We search 9 indium-doped crystals for a maximum gap near the Fermi level of 1.0 eV, within 0.1 eV, calculating one candidate after another with PBEsol in VASP.

We already have the change in volume per atom for all candidates from earlier calculations. Here they are.

<table>
<tr><th>candidate</th><th>crystal structure</th><th>defect</th><th>change in volume (%)</th></tr>
<tr><td>GeO2</td><td>P4_2/mnm</td><td>In-doped, cell of 24 atoms</td><td>5.230</td></tr>
<tr><td>Si3SnO8</td><td>C2</td><td>In-doped, cell of 24 atoms</td><td>7.304</td></tr>
<tr><td>Zn2CdS3</td><td>P3m1</td><td>In-doped, cell of 36 atoms</td><td>0.950</td></tr>
<tr><td>MgSiN2</td><td>R-3m</td><td>In-doped, cell of 28 atoms</td><td>4.739</td></tr>
<tr><td>MgZnAl4O8</td><td>F-43m</td><td>In-doped, cell of 28 atoms</td><td>4.103</td></tr>
<tr><td>HfZnCu2Se4</td><td>I-4</td><td>In-doped, cell of 32 atoms</td><td>1.737</td></tr>
<tr><td>Si3SnC4</td><td>P3m1</td><td>In-doped, cell of 32 atoms</td><td>−0.238</td></tr>
<tr><td>Hf3Si3N8</td><td>R3</td><td>In-doped, cell of 28 atoms</td><td>1.749</td></tr>
<tr><td>Be3CdO4</td><td>Pm</td><td>In-doped, cell of 32 atoms</td><td>1.127</td></tr>
</table>

Among indium-doped crystals, a larger change in volume per atom has mostly gone with a larger maximum gap near the Fermi level in earlier results. That guides which candidate we try.

1. The first candidate is In-doped MgZnAl4O8, and its maximum gap near the Fermi level comes out as 3.5 eV.
2. Since that is too high, we choose In-doped Si3SnC4, with a smaller change in volume per atom of −0.238 %, and obtain 0.8 eV.
3. The linear estimate from the last two results is a change in volume per atom of about 0.084 %. Of those left, In-doped Zn2CdS3 is nearest at 0.950 %: 1.0 eV.

That matches the target 1.0 eV within the tolerance, so this is the crystal we wanted.